## Looking through crystals that contain calcium for a given formation energy

So here's the problem: of 9 crystals that contain calcium, which one has a formation energy of -2.268 eV/atom, to within 0.080 eV/atom? We'll compute the formation energy one candidate at a time, with HSE06 in the unnamed code. Each candidate's mean nearest-neighbour distance is already known from earlier calculations, and the table shows them.

```json
[
  {"candidate": "Ba2SrCaLi4Bi4", "structure": "C2/m", "mean nearest-neighbour distance (Å)": 3.056},
  {"candidate": "CaWO4", "structure": "I4_1/a", "mean nearest-neighbour distance (Å)": 1.893},
  {"candidate": "CaHf2PbO6", "structure": "Imm2", "mean nearest-neighbour distance (Å)": 2.153},
  {"candidate": "Ca2SiGeO6", "structure": "Fm-3m", "mean nearest-neighbour distance (Å)": 1.949},
  {"candidate": "CaSnO3", "structure": "R-3", "mean nearest-neighbour distance (Å)": 2.098},
  {"candidate": "SrCa4O5", "structure": "C2/m", "mean nearest-neighbour distance (Å)": 2.380},
  {"candidate": "CaHfN2", "structure": "I4_1/amd", "mean nearest-neighbour distance (Å)": 2.218},
  {"candidate": "CaCuAuSn2", "structure": "P2/m", "mean nearest-neighbour distance (Å)": 2.761},
  {"candidate": "CaTiF6", "structure": "Fm-3m", "mean nearest-neighbour distance (Å)": 1.914}
]
```

So for crystals that contain calcium, the earlier results suggest a rule: when the mean nearest-neighbour distance is larger, the formation energy is mostly higher too. We use that to pick candidates.

1. We start with CaWO4, and its formation energy comes out at -2.667 eV/atom.
2. The value is below the target, so we move to CaSnO3, with its larger mean nearest-neighbour distance of 2.098 Å. It gives -2.298 eV/atom.

That meets the target: CaSnO3 gives -2.298 eV/atom, after two runs in total.